Of 9 crystals that contain magnesium, one was sought with a minimum direct gap of 1.3 eV, within 0.1 eV. The minimum direct gap was calculated candidate by candidate, using TPSS in VASP 6.6.1. Geometry: relaxed with PBE prior to the calculations recorded here. The mean atomic mass of each candidate was already known:

| candidate | structure | mean atomic mass (u) |
|---|---|---|
| MgO | wurtzite | 20 |
| MgTi2O5 | Cmcm | 25 |
| Mg3Al2N4 | C2/c | 20 |
| MgZnSeS | Pmm2 | 50 |
| Mg2Cd3TeSe4 | Cm | 83 |
| MgZnAl4O8 | F-43m | 23 |
| Mg4ZrN4 | P-43m | 27 |
| Mg2PCl | P3m1 | 29 |
| Mg2ZnO3 | C2/m | 27 |

The next candidate was chosen using earlier results for crystals that contain magnesium, in which a higher mean atomic mass mostly came with a smaller minimum direct gap.

1. The search began with Mg4ZrN4. Result: 2.8 eV.
2. The last result was above the target. Next was Mg2Cd3TeSe4, chosen for its higher mean atomic mass of 83 u, and it gave 1.3 eV.

That matched the target of 1.3 eV within the tolerance, and the search among crystals stopped here.